**Share of Na replaced by Li required for a given lattice parameter a of NaBr (rock salt)**

The question is which share of Na replaced by Li gives NaBr (rock salt) a lattice parameter a of 5.496 Å, allowing 0.030 Å. It is settled by PBE calculations in VASP. Runs exist for 0, 25, 50, 75 and 100 % only.

The search begins at 25 %, with a result of 5.928 Å.
The result exceeds the target. To find the direction, a second run follows at 50 % and yields 5.808 Å.
The direction was right but the step too small. At 100 %, further on, the result is 5.507 Å.
Here the result is close enough to 5.496 Å to fall within the tolerance, which ends the search.